To locate the thickness of a film with (10-10) faces at which CdTe (wurtzite) attains a minimum direct gap of 1.876 eV within 0.040 eV, we performed LDA calculations in PySCF at several settings. The crystal structures were taken from an earlier relaxation with PBEsol. The setup permits computations at 4, 7.9, 11.9 and 15.9 Å, and no further settings are included in the series.

We begin at 7.9 Å, where the calculation yields 1.448 eV.

This value is too low, and since a single run does not show which way to go, a second run is made at 15.9 Å. It gives 1.110 eV.

The previous step led in the wrong direction. We therefore continue at 4 Å, on the opposite side, where the result is 1.903 eV.

This lies within the tolerance around the target of 1.876 eV, so the search ends here after three runs.